This section determines the biaxial strain in the (11-20) plane at which the maximum zone-centre phonon frequency without LO shift of Li (hcp) reaches 237.2 cm⁻¹, within 1.0 cm⁻¹. The answer is obtained from MEAM calculations in LAMMPS. The available runs are restricted to the settings 0, +1.2, +2.4 and +3.6 %.

At +1.2 %, the first run yields 245.3 cm⁻¹.

This is above the target, and a single run does not show in which direction to move. A second run is therefore made at +3.6 %. It gives 229.7 cm⁻¹.

The last two results, joined by a straight line, reach the target at roughly +2.4 %. At +2.4 %, the nearest available setting, the result is 237.8 cm⁻¹.

This meets the target within the tolerance, and the search is concluded.